The task: among 9 crystals of space group R3 that contain sulfur, find one with a formation energy of -1.18 eV/atom, within 0.02 eV/atom. Each candidate is calculated in turn with PBEsol in CP2K 2026.2. For every candidate, the mean atomic mass is known in advance:

| candidate | mean atomic mass (u) |
|---|---|
| ZnCdSi2S6 | 42.6 |
| NbAgS3 | 59.4 |
| NbCr2AlS6 | 41.6 |
| Mg2GeSnS6 | 43.2 |
| Li2TaNbS6 | 48.0 |
| Sc2AlGaS6 | 37.9 |
| AlGaIn2S6 | 51.9 |
| ScAl2InS6 | 40.6 |
| ScAl2GaS6 | 36.1 |

Among crystals of space group R3 that contain sulfur, a higher mean atomic mass mostly goes with a higher formation energy. Earlier results show this. We use it to pick the next candidate.

First up: ZnCdSi2S6, with a formation energy of -0.62 eV/atom.

The value is above the target. Next is Sc2AlGaS6, with a lower mean atomic mass of 37.9 u. It gives -1.41 eV/atom.

Linear estimate: mean atomic mass near 39.3 u. Of the remaining crystals, ScAl2InS6 is closest (40.6 u). The calculation gives -1.19 eV/atom.

The result matches -1.18 eV/atom within the tolerance. The search among the crystals stops here.